# Searching crystals that contain antimony for a target density

This section identifies which of 9 crystals that contain antimony has a density of 5.2 g/cm³, within 0.1 g/cm³. We calculated candidates one by one with LDA in CP2K 2026.2. The table lists the mean atomic mass of each candidate, which was already known.

```
candidate    structure  mean atomic mass (u)
AlB2Sb3           Fmm2                  69.0
Ga4Sb2AsP        P-42m                  78.5
BiSb3Te2Se4         Cm                 114.5
AlGa2Sb3          P3m1                  88.6
Al4SbAs3         Pm-3m                  56.8
GaInSb2N4           Pm                  60.5
AlIn2Sb3         I-4m2                 103.7
Al4SbAsN2         P3m1                  41.6
NiCuSb2          P-3m1                  91.4
```

The choice of candidates followed a trend from earlier results for crystals that contain antimony. In these, the mean atomic mass and the density mostly rise together.

1. BiSb3Te2Se4 was calculated first. It gives 6.8 g/cm³.
2. To lower the result, we chose AlGa2Sb3, whose mean atomic mass is lower (88.6 u). This gives 5.3 g/cm³.

Its value matches 5.2 g/cm³ within the tolerance, so this crystal is the one we looked for.